I looked for the biaxial strain in the (001) plane at which TiAl3 (I4/mmm) has a volume per atom of 15.766 Å³, allowing 0.030 Å³ either way, and used PBEsol in VASP for every run. The available settings are -0.75, 0, +0.75 and +1.5 %. No runs are possible between or beyond these values.

My first run was at 0 %. It gave 15.572 Å³. At this point the result was too low. It is known that stretching a crystal usually gives it more volume, and that told me which side to search on. The next setting was +1.5 %, with a result of 15.942 Å³. A linear estimate from the last two runs points to about +0.79 %. I used +0.75 %, the closest available setting, and it gave 15.758 Å³. Since this lies within the tolerance, no further runs were needed. The search took three runs in total.